### Finding a crystal with a chosen minimum direct gap among crystals of space group Pm that contain nitrogen

Task: among 11 crystals of space group Pm that contain nitrogen, find one with a minimum direct gap of 2.220 eV, within 0.070 eV. I compute one candidate at a time, using PBE in the unnamed code. The volume per atom of every candidate is already known from earlier calculations. I list them here.

| candidate | volume per atom (Å³) |
|---|---|
| ZrSi2Ge2SnN8 | 13.4 |
| ZrSi4GeN8 | 12.0 |
| Si5GeN8 | 11.0 |
| HfGe5N8 | 13.5 |
| Ge5SnN8 | 13.4 |
| ScGa2InN4 | 13.4 |
| AlGa4In3N8 | 13.1 |
| ZrSi2N4 | 12.4 |
| ScAlGa2N4 | 12.2 |
| AlGaIn2N4 | 13.4 |
| SiGe5N8 | 12.4 |

For crystals of space group Pm that contain nitrogen, I know from earlier results that the minimum direct gap is mostly smaller when the volume per atom is larger. I pick candidates accordingly. The first calculation, for ScAlGa2N4, gives 2.611 eV. That is above the target. Next is ZrSi2N4, with a larger volume per atom of 12.4 Å³. Result: 2.261 eV. So this is the one, and I stop here.